For ZnBe2CdTe4 (Cm), I searched for the share of Te replaced by Se that brings the volume per atom to 27.57 Å³ ± 0.30 Å³. All runs used PET-OMat-S in UPET 0.3.1. My runs are restricted to a fixed set of settings, namely 0, 25, 50, 75 and 100 %.

Starting point: 100 %, result 21.57 Å³. Because the first result was too low at the extreme setting, only one side of the range is left to search. I took 75 % next and obtained 23.00 Å³.

I continued in the same direction to 25 %, since the previous step had not gone far enough. It gave 25.82 Å³. The direction was right, the step too small. At 0 % I obtained 27.37 Å³. The result lies within the tolerance of the target, so no further runs are needed.